### Which of the films that contain yttrium has the wanted surface energy

There are 9 films that contain yttrium to choose from. We want one with a surface energy of 0.87 J/m², give or take 0.02 J/m². We calculate one candidate at a time with CHGNet 0.3.0 in the chgnet package.

The table below lists the mean nearest-neighbour distance of each candidate. These values come from earlier calculations.

| candidate | crystal structure | film | mean nearest-neighbour distance (Å) |
|---|---|---|---|
| YAlO3(11-20) | R-3c | 8.0 Å | 1.95 |
| LaYO3(11-20) | P3m1 | 7.6 Å | 2.22 |
| YCrO3(001) | Pnma | 10.4 Å | 2.05 |
| LuYO3(11-20) | P3m1 | 3.6 Å | 2.10 |
| Y2ZnNiO6(11-20) | R-3 | 8.1 Å | 1.97 |
| YNi(010) | Pnma | 8.1 Å | 2.61 |
| YSn3(111) | Cu3Au type | 10.7 Å | 3.19 |
| Y2O3(0001) | P-3m1 | 17.4 Å | 2.29 |
| Y2Sc2Si3(11-20) | P-6m2 | 7.1 Å | 2.68 |

For films that contain yttrium, earlier results show that the mean nearest-neighbour distance and the surface energy mostly move in opposite ways. So a larger mean nearest-neighbour distance points to a lower surface energy. I chose candidates with this in mind. The first candidate is YCrO3(001). Its surface energy comes out as 1.12 J/m². Since the result is too high, we look for a larger mean nearest-neighbour distance. YNi(010) has 2.61 Å. Its result is 0.87 J/m². This is within the tolerance. So this crystal is the one, found after two runs.